Which of the films with (100) faces has the minimum direct gap I want?

Among 9 films with (100) faces I want to find one with a minimum direct gap of 1.8 eV, within 0.1 eV. The minimum direct gap is computed with PBEsol in Quantum ESPRESSO for one candidate after another. For each candidate the mean nearest-neighbour distance is already available from earlier calculations. I list them here.

```
candidate        crystal structure                   film  mean nearest-neighbour distance (Å)
Al3In2As5(100)               I-4m2                  8.3 Å                               2.4842
La3Ga3S2O7(100)                  –  8 Å, S at the surface                               2.0766
Zn4CdSe5(100)                I-4m2                  8.1 Å                               2.4185
Rb2S3(100)                  Cmc2_1                  7.4 Å                               2.5386
Pb3Se2S(100)                  Immm                  4.3 Å                               2.7475
Na3VO4(100)                  I-42m                 12.5 Å                               1.9115
KLaTi2O6(100)                I-42m                 10.9 Å                               1.9906
In5SbP4(100)                 I-4m2                  4.3 Å                               2.5131
Sc2O3(100)                    C2/m                  4.3 Å                               2.0200
```

I rely on a pattern seen earlier for films with (100) faces: those with a larger mean nearest-neighbour distance mostly show a smaller minimum direct gap.

For In5SbP4(100), the first candidate, I find 1.1 eV. The value falls short, so I look for a smaller mean nearest-neighbour distance and pick La3Ga3S2O7(100), at 2.0766 Å. Its result is 1.8 eV. That is within the tolerance, so this is the crystal I was looking for.